Which strain along the line at right angles to a shortest lattice vector under uniaxial stress gives CoC2S2N2 (single layer) the maximum zone-centre phonon frequency without LO shift I want

This page records a search for the strain along the line at right angles to a shortest lattice vector under uniaxial stress that brings the maximum zone-centre phonon frequency without LO shift of CoC2S2N2 (single layer) to 2074.4 cm⁻¹ (tolerance 3.0 cm⁻¹), using MACE-MPA-0 in MACE. The only settings available for runs are 0, +1.5, +3 and +6 %.

First run: +3 %, result 2068.4 cm⁻¹. The result is too low. I made a second run at +1.5 % to find the direction, and it gives 2082.7 cm⁻¹. The two neighbouring settings +1.5 % and +3 % enclose the target of 2074.4 cm⁻¹, but both results miss it by more than the tolerance. The best I have is +3 %, which gives 2068.4 cm⁻¹. By linear interpolation, the target would sit at about +2.4 %.